At which biaxial strain in the (001) plane does GeNi2O4 (spinel) have an in-plane stress of −3.2 GPa? A deviation of up to 0.5 GPa is accepted. The search uses PET-OMat-S calculations run in UPET. Runs are possible only at the following settings: -1.6, -0.8, +0.8 and +1.6 %.

A first run at −1.6 % gives −4.6 GPa. The last result was too low. It follows from physics that more stretching needs more tensile stress. The search accordingly proceeds to +0.8 %. The run gives 2.1 GPa. A straight line through the last two runs reaches the target at about −1.10 %. The nearest available setting is −0.8 %. It gives −2.2 GPa. The search ends without a match. The target, −3.2 GPa, falls between the results for −1.6 % and −0.8 %. These two settings are adjacent. Neither lies within the tolerance. The best result is −2.2 GPa, obtained with −0.8 %. Interpolating linearly gives about −1.13 %.